The aim is to find the biaxial strain in the (110) plane at which MgTlH3 (cubic perovskite) has a minimum direct gap of 2.97 eV, to within 0.01 eV. The runs use PBE in Quantum ESPRESSO 7.5. Only the settings 0, +1, +2 and +3 % are available, so the search is limited to these values.

We start at +3 % and get 2.90 eV. The value from the first run, made at the extreme setting, is too low. With only one direction left, we take +1 % next. The result is 3.04 eV. A straight line through the last two runs reaches the target at about +2.0 %. The nearest available setting is +2 %, which gives 2.97 eV. The result matches the target within the tolerance, so we stop here.

Below is the full list of runs, kept in the order in which they were done.

| strain (%) | minimum direct gap (eV) |
|---|---|
| 3 | 2.90 |
| 1 | 3.04 |
| 2 | 2.97 |